This search goes through 14 crystals of three elements looking for a volume per atom of 18.6 Å³ (tolerance 0.7 Å³). Each candidate is calculated on its own, using r2SCAN in VASP.

We already have the mean atomic mass for all candidates, listed here:

| candidate | structure | mean atomic mass (u) |
|---|---|---|
| NbPt2Mo | Pm | 145 |
| AlB2N3 | P-4m2 | 15 |
| GaAl3N4 | Cc | 26 |
| Ge4SnPb | P3m1 | 103 |
| In5BN6 | P3m1 | 56 |
| TiNbSi2 | Pmmm | 49 |
| AgMoO3 | cubic perovskite | 50 |
| Cd2Os2O7 | Fd-3m | 65 |
| CuWS4 | P-1 | 63 |
| WSO2 | Cmmm | 62 |
| Sr3Ni2O5 | Immm | 46 |
| ZrTi3O8 | Pm | 30 |
| RbLaS2 | R-3m | 72 |
| Ta2MoO8 | Cmm2 | 53 |

The choice is guided by earlier results for crystals of three elements, where a higher mean atomic mass mostly came with a larger volume per atom.

The first run is GaAl3N4, giving 10.6 Å³.

Too low, so we chose CuWS4, with a higher mean atomic mass of 63 u. It gives 19.2 Å³.

So this crystal is the one the search was after. Done after two runs.